**Search over biaxial strain in the (100) plane for a target in-plane stress of GaInO3 (Cm)**

Search over biaxial strain in the (100) plane for GaInO3 (Cm). Target in-plane stress: 4.14 GPa within 0.50 GPa. Each run is a PBE calculation in VASP. The choice is limited to -3, -1.5, +1.5 and +3 %. Runs at other settings are not possible.

Run 1, at −3 %: −5.08 GPa. Current value: too low. Since more stretching needs more tensile stress, the search moves toward +1.5 %. The run at +1.5 % gives 2.38 GPa. A straight line through the last two runs reaches the target at about +2.6 %. The nearest available setting is +3 %. It gives 4.30 GPa. The value is within the tolerance. The target was 4.14 GPa. Runs made: three runs.